At which pressure does the lattice parameter a of Sc2TiBiO6 (R32) reach 5.6005 Å, within 0.0020 Å? Calculations with PET-OMat-S in UPET answer the question. Calculations are available only at 0, 2, 4 and 6 GPa.

Starting at 0 GPa, the result is 5.6304 Å.

The value found up to this point is too high. Pressure usually shortens the lattice parameters, so the search moves to 4 GPa, where the result is 5.5998 Å.

Since the value is now within the tolerance, no further runs are needed. The search took two runs in all.

By interpolation between the runs, the setting for exactly 5.6005 Å is about 3.91 GPa.